One of 10 crystals that contain tellurium is wanted whose density is 3.21 g/cm³ within 0.10 g/cm³. The density comes from SevenNet-l3i5 runs in SevenNet, one crystal per run.

Already available for every candidate is its mean atomic mass:

| candidate | structure | mean atomic mass (u) |
|---|---|---|
| Zn3PbTe2Se2 | Pm | 102.1 |
| SbTe | rock salt | 124.7 |
| Li2AuAsTe4 | P-42m | 99.5 |
| Ge2TeS | Cm | 76.2 |
| Bi2TeCl2O | P-4m2 | 105.4 |
| Fe2TeS3 | Pm | 55.9 |
| Mg3HgTeS3 | Cm | 62.2 |
| Mg6WTeO12 | R-3 | 32.5 |
| Ge5Te2S3 | R-3m | 71.5 |
| Na4MgTe2Cl2 | I4/mmm | 49.2 |

The mean atomic mass serves as a guide here, since earlier results for crystals that contain tellurium show that a higher mean atomic mass mostly comes with a higher density.

The calculation for Li2AuAsTe4, the first candidate, yields 5.53 g/cm³. The value exceeds the target, so the next candidate has a lower mean atomic mass. Na4MgTe2Cl2, at 49.2 u, gives 3.14 g/cm³. It meets the target 3.21 g/cm³, and the search ends with this crystal.